For Si6SnC7 (R3m), the biaxial strain in the (0001) plane is varied until the volume per atom reaches 11.705 Å³ within 0.030 Å³. All runs use PBEsol in VASP 6.6.1. The set of permitted settings is limited to 0, +1, +2 and +3 %.

The search starts at +1 %, where the result is 11.294 Å³.

+2 % is chosen next because the value is too low and stretching a crystal usually gives it more volume. The calculation returns 11.492 Å³.

Drawing a straight line through the last two results puts the target near +3.1 %. The next run uses +3 % and gives 11.693 Å³.

This is within the tolerance of the target, and the search ends after three runs.